## Searching among crystals that contain indium for a crystal with a chosen band gap

This search looks among 11 crystals that contain indium for a band gap of 0.746 eV within 0.100 eV. Each candidate is calculated in turn with PBEsol in SIESTA 5.4.2. Before these calculations, all structures were relaxed with r2SCAN. The table gives the known mean atomic mass of every candidate.

<table>
<tr><th>candidate</th><th>mean atomic mass (u)</th></tr>
<tr><td>Al7InAs8 (P-3m1)</td><td>56</td></tr>
<tr><td>In2B3P2N3 (Cm)</td><td>37</td></tr>
<tr><td>GaInP2 (R3m)</td><td>62</td></tr>
<tr><td>ScInN2 (P2/m)</td><td>47</td></tr>
<tr><td>Sc2GaInO6 (R3)</td><td>37</td></tr>
<tr><td>In2CdF4 (I4/mmm)</td><td>60</td></tr>
<tr><td>ScInN2 (P3m1)</td><td>47</td></tr>
<tr><td>CaIn2 (P6_3/mmc)</td><td>90</td></tr>
<tr><td>AlGaIn2Sb4 (Pm)</td><td>102</td></tr>
<tr><td>InAlN2 (R3m)</td><td>42</td></tr>
<tr><td>In5As2P2N (R3m)</td><td>80</td></tr>
</table>

Guiding the choice is a rule from earlier results for crystals that contain indium: as mean atomic mass rises, band gap mostly falls. The first candidate is InAlN2, with a band gap of 0.948 eV. Since the result is above the target, ScInN2 (P2/m) is chosen next for its higher mean atomic mass of 47 u. Its result is 1.503 eV. Against the rule of thumb, ScInN2 (P2/m) lands further from the target, which shows that mean atomic mass alone does not decide. The search continues. Since the result is above the target, GaInP2 is chosen next for its higher mean atomic mass of 62 u. Its result is 0.728 eV. With this result the crystal that was looked for has been found.